The aim is to find the pressure at which CdCu4HgSn2Te8 (Amm2) has a lattice parameter a of 8.42 Å, within 0.02 Å. Method: PET-OMAD-S in UPET. The search is limited to 0, 2, 4 and 8 GPa, as runs at other settings are not possible.

A run at 0 GPa yields 8.78 Å. So far the result is too high. Because pressure usually shortens the lattice parameters, the search moves to 2 GPa, which gives 8.67 Å. The last two results, joined by a straight line, hit the target at about 6.5 GPa. A run at 8 GPa, the nearest setting, gives 8.43 Å. This meets the target of 8.42 Å within the tolerance, and the search ends after three runs.